To find which of 10 crystals that contain vanadium reaches an elastic constant C33 of 226 GPa, to within 20 GPa, the candidates go through MACE-MPA-0 calculations in MACE one at a time. From earlier calculations, the formation energy of each candidate is already known:

\begin{tabular}{lrr}
\hline
candidate & structure & formation energy (eV/atom) \\
\hline
VAlCo2 & P4/mmm & -0.3587 \\
HfTi2V2N5 & R3m & -1.4613 \\
V2MnCo & P4/mmm & -0.2084 \\
TaNb2VN4 & R-3m & -0.9422 \\
ZrVSiC & P4/mmm & -0.1608 \\
V2MnCoBi2 & R3m & 0.3162 \\
TiVC & P3m1 & -0.5573 \\
Ta2VN3 & P-62m & -0.9705 \\
TiVC2 & P4/mmm & -0.7083 \\
VWCN & P3m1 & -0.3591 \\
\hline
\end{tabular}

Among crystals that contain vanadium, a higher formation energy has mostly gone with a lower elastic constant C33 in earlier results, and the search uses this to pick candidates.

1. The search starts with Ta2VN3, whose elastic constant C33 turns out to be 669 GPa.
2. The result is too high. Aiming lower, we pick a candidate with a higher formation energy, namely V2MnCoBi2 with 0.3162 eV/atom, and obtain 128 GPa.
3. The value is below the target, so the next choice is ZrVSiC, with a lower formation energy of -0.1608 eV/atom, and it gives 200 GPa.
4. If the last two results are joined by a straight line, the target falls at a formation energy of roughly -0.3330 eV/atom. Of the remaining crystals, VAlCo2 (-0.3587 eV/atom) is nearest, and it yields 220 GPa.

That is close enough to the target to end the search, after four runs, with this crystal.